We want the biaxial strain in the (001) plane that brings the density of Ga4As3P (Cm) to 5.113 g/cm³. A deviation of up to 0.010 g/cm³ is accepted. The runs use PBEsol, in VASP 6.6.1. Runs are only possible at -3, -2, -1 and 0 %.

At 0 %, the starting point, the value is 5.048 g/cm³. The current value is too low. It is known that stretching a crystal usually lowers its density. This points towards -1 %, which gives 5.114 g/cm³. That is close enough to 5.113 g/cm³. The search stops after two runs.